**Finding the thickness of a hydrogen-capped film with (110) faces that gives SiC (zinc blende) the wanted electron affinity**

Here's a search for the thickness of a hydrogen-capped film with (110) faces at which SiC (zinc blende) has an electron affinity of 2.502 eV (tolerance 0.030 eV). All runs are PBE, done in VASP. Runs are limited to 4.7, 6.2, 7.8 and 9.3 Å, and no other settings are available.

Starting at 9.3 Å, the result is 3.065 eV. That first value was too high, and because it came from the setting at the edge of the range, there's just one direction left to try. 6.2 Å came next and gave 2.703 eV.

Still not there, though the change went the right way. The next run, at 4.7 Å, gives 2.517 eV. That's within the tolerance, so the search is done.